Required pressure for a target volume per atom in Cd2TeSe (P-6m2)

This memo tracks a search on Cd2TeSe (P-6m2). The pressure is varied until the volume per atom is 25.4 Å³ within 0.1 Å³. All runs use PET-MAD-S 1.6 in UPET 0.3.1. Runs are possible at 0, 1.5, 3, 4.5 and 6 GPa only.

Run 1 at 6 GPa gives 23.7 Å³.

The value so far is too low. Since pressure lowers the volume per atom, the next setting is 4.5 GPa. It gives 24.1 Å³.

A linear estimate puts the target near −0.4 GPa. The run at 0 GPa, the nearest available, gives 25.8 Å³.

The last two points, joined by a straight line, hit the target near 1.1 GPa. Next run: 1.5 GPa. Result: 25.2 Å³.

No setting meets the tolerance. The target 25.4 Å³ lies between the results for 0 GPa and 1.5 GPa, two neighbouring settings. Neither is close enough. The nearest is 1.5 GPa, with 25.2 Å³. A straight line between the two results reaches the target at about 1.0 GPa.